## Workflow record: lattice parameter c of AlN (wurtzite) controlled by share of Al replaced by B

For AlN (wurtzite), the share of Al replaced by B was sought at which the lattice parameter c equalled 4.46 Å to within 0.04 Å. The runs used PBEsol in VASP. The set of settings at which runs could be made was restricted to 0, 25, 50, 75 and 100 %.

Starting at 50 %, the calculated value was 4.62 Å. The result was too high. With only one point, the direction was unknown, so 100 % was tried next, and it gave 4.21 Å. A linear estimate from the last two runs put the target at about 70 %, so the next run was made at the nearest available setting, 75 %. It gave 4.44 Å. The result lay close enough to the target of 4.46 Å, so the search stopped here.